### Crystals of three elements screened for a target shear modulus

Which of 11 crystals of three elements has a shear modulus of 31.9 GPa, to within 5.0 GPa? Candidates are calculated one after another with MACE-MPA-0 in MACE.

Earlier calculations provide the mean nearest-neighbour distance for every candidate, as given in the following table.

| candidate | structure | mean nearest-neighbour distance (Å) |
|---|---|---|
| MnFe4Co2 | Fmm2 | 2.450 |
| Y2PCl3 | P4/mmm | 2.709 |
| Si2CO6 | C2 | 1.496 |
| NaAg4Br5 | C2/m | 2.929 |
| Ta3NbRh12 | Im-3m | 2.760 |
| AlFeO3 | R3c | 1.917 |
| WSi3O8 | Pmm2 | 1.814 |
| Fe5Pt2Ru | Cmmm | 2.625 |
| Al4GaAs5 | Cm | 2.476 |
| Zr3NbO8 | I4/mmm | 2.204 |
| GaIn4Sb5 | I-4m2 | 2.815 |

Earlier results for crystals of three elements show that those with a larger mean nearest-neighbour distance mostly have a lower shear modulus. This trend guides the choice of the next candidate. Calculated first, NaAg4Br5 gives a shear modulus of 8.8 GPa. With the value too low, Y2PCl3 is chosen next for its smaller mean nearest-neighbour distance of 2.709 Å. The calculation returns 29.2 GPa. The result is within the tolerance, and the search ends with this crystal.